Target: minimum direct gap of 1.11 eV, tolerance 0.08 eV. Candidates: 9 crystals that contain tantalum. Method: LDA. Program: ABINIT. Calculations are made one candidate at a time. The volume per atom of each candidate, known from earlier calculations, is listed below.

| candidate | structure | volume per atom (Å³) |
|---|---|---|
| TaTlPt | half-Heusler | 19.8 |
| Sr2TaAlO6 | Fm-3m | 11.3 |
| TaGaPt | half-Heusler | 17.5 |
| TaInPt | half-Heusler | 19.3 |
| TaRuAs | half-Heusler | 16.8 |
| TaAlPt | half-Heusler | 17.7 |
| TaRuSb | half-Heusler | 18.7 |
| TaRuBi | half-Heusler | 19.8 |
| Ta2PbO6 | P-31m | 13.8 |

The choice is guided by earlier results for crystals that contain tantalum: in these, the minimum direct gap is mostly smaller where the volume per atom is larger. Run 1, Sr2TaAlO6: 3.70 eV. Above target. Selecting a larger volume per atom: TaRuSb, volume per atom 18.7 Å³, result 1.78 eV. The value is too high. TaTlPt, with its larger volume per atom of 19.8 Å³, is calculated next and yields 1.05 eV. This crystal is the one sought, and the search ends.